Finding the pressure that gives TiGeO4 (F-43m) the wanted band gap

The aim of this search is the pressure that brings the band gap of TiGeO4 (F-43m) to 6.61 eV within 0.02 eV. All runs use B3PW91 in PySCF. The crystal structures used here had already been relaxed with r2SCAN before I ran these calculations. For this question I am limited to the settings 0, 1.5, 3, 4.5 and 6 GPa, and I cannot place runs between them.

My first calculation was at 0 GPa. The result is 6.27 eV. First run: extreme setting, value too low. Remaining settings lie on one side. Run at 3 GPa gives 6.45 eV. The linear estimate from the last two runs is about 5.7 GPa. At 6 GPa, the nearest setting I can use, the result is 6.61 eV. With 6.61 eV at 6 GPa, the target of 6.61 eV is met. In all I made three runs.